The lattice parameter a of HfC (rock salt) should come to 4.5775 Å, within 0.0080 Å. The question is which pressure achieves this. Runs with r2SCAN in the unnamed plane-wave code are used to find out. Only 0, 4, 8 and 16 GPa can be used. Other settings are not available for runs.

The opening run uses 16 GPa. It yields 4.5511 Å.

The value so far is too low. It is known that pressure usually shortens the lattice parameters. The next setting is therefore 8 GPa. It gives 4.5933 Å.

The search ends without a match. The results for 8 GPa and 16 GPa bracket 4.5775 Å. No setting lies between them. Neither is close enough. The best is 8 GPa, which gives 4.5933 Å. A line through both results crosses the target near 11.0 GPa.